### Finding the biaxial strain in its plane that gives Ti2Te3S (single layer) a chosen film height

The task here is to find the biaxial strain in its plane that brings the film height of Ti2Te3S (single layer) to 3.76 Å, with a tolerance of 0.01 Å. The answer comes from calculations with PBEsol using Quantum ESPRESSO. Calculations are available only at the following settings: -3, -1.5, 0, +1.5 and +3 %.

Our starting point is -3 %, which gives 3.88 Å. Since the first run already sat at one end of the range of settings and its value was too high, the remaining candidates all lie on one side of it. Of these, 0 % comes next, and it gives 3.80 Å.

A straight line through the last two runs reaches the target at about +1.5 %. The nearest available setting is +1.5 %, which gives 3.76 Å. This lies close enough to the target, and we stop here.